We ask at which biaxial strain in the (111) plane the strain normal to the plane of MnCo2Si (Heusler) reaches 0.663 %, within 0.100 %, and answer this with LDA calculations in the unnamed plane-wave code. No settings other than -2, -1, +1 and +2 % were considered in the runs.

We begin at +1 %, where the calculation yields -0.608 %. The current value is too low, and the physics offers a clear guide here: a crystal that is stretched in a plane usually gets thinner across it. Following this, the search turns to -2 %, where the value is 1.413 %. From a linear estimate based on the last two runs, the target should lie near -0.9 %. A run at the nearest available setting, -1 %, gives 0.671 %. This meets the target of 0.663 % within the tolerance, which concludes the search after three runs.